Target: a maximum zone-centre phonon frequency without LO shift of 539.76 cm⁻¹, within 10.00 cm⁻¹. Candidates: 14 crystals that contain selenium. Method: PBE+D3(BJ) in CP2K, one calculation at a time. We start from known values. Earlier calculations give the following volume per atom for the candidates:

```
candidate,volume per atom (Å³)
GaCu2BSe4 (I-4),19.40
LuSe (rock salt),21.62
CdHgTeSe (Pmm2),32.27
Hg6Te3SeS2 (P31m),31.40
AlAgSe2 (I-42d),24.45
Hg3SeS2 (I-4m2),27.34
Al2SeS (R3m),22.77
Hg6SeS5 (P-4m2),26.75
ZnHgSe2 (P3m1),26.15
LiAlSe2 (R3m),22.43
CdHgTeSe (R3m),32.30
Ag2SnPbSe4 (I-4),30.60
In2Se (I4/mmm),31.63
BiSbSe3 (C2/m),27.42
```

For crystals that contain selenium, a larger volume per atom mostly goes with a lower maximum zone-centre phonon frequency without LO shift. We use this to pick the next candidate. Start with Hg6SeS5. Result: 263.16 cm⁻¹. Since the result is too low, the next candidate has a smaller volume per atom. This is GaCu2BSe4, with 19.40 Å³. Its result: 535.91 cm⁻¹. This is the crystal that was sought.